At which biaxial strain in the (0001) plane does the density of ZnS (P6_3mc) come to 3.872 g/cm³, within 0.010 g/cm³? Calculations with PET-OMat-S in UPET are used to answer this. Only the settings 0, +1.2, +2.4 and +3.6 % were available for the runs.

The first run, at +3.6 %, gives 3.802 g/cm³. So far the result is too low, and because stretching a crystal usually lowers its density, the search moves to +2.4 %. There the calculation gives 3.867 g/cm³. This is within the tolerance, and the search ends after two runs.